A target formation energy among crystals that contain copper

Which of 11 crystals that contain copper has a formation energy of -0.886 eV/atom, within 0.040 eV/atom, is settled here by calculating the candidates one after another with PBEsol in Quantum ESPRESSO.

Already known for all candidates, the mean atomic mass is collected in the table below.

| candidate | mean atomic mass (u) |
|---|---|
| Cu2TeSe (P-6m2) | 83.4 |
| NaCuH2O2 (C2) | 20.1 |
| Al4NiCu (C2/m) | 38.4 |
| GaCuO2 (Cmmm) | 41.3 |
| Cu8Te3SeS4 (Cmm2) | 68.6 |
| CuAu5Sn6 (C2/m) | 146.7 |
| NiCu3 (P-6m2) | 62.3 |
| KCuO (P6_3/mmc) | 39.5 |
| Zn2CuAuSi2 (F222) | 74.6 |
| Al4CuRh (P4/mmm) | 45.7 |
| VCu3S4 (P-43m) | 46.2 |

Earlier results for crystals that contain copper show that those with a higher mean atomic mass mostly have a higher formation energy. This guides the choice among the candidates. Starting with KCuO, the calculation gives -0.618 eV/atom. With the value too high, NaCuH2O2 follows, having a lower mean atomic mass of 20.1 u. It gives -0.876 eV/atom. With this result inside the tolerance, the search among crystals ends after two runs.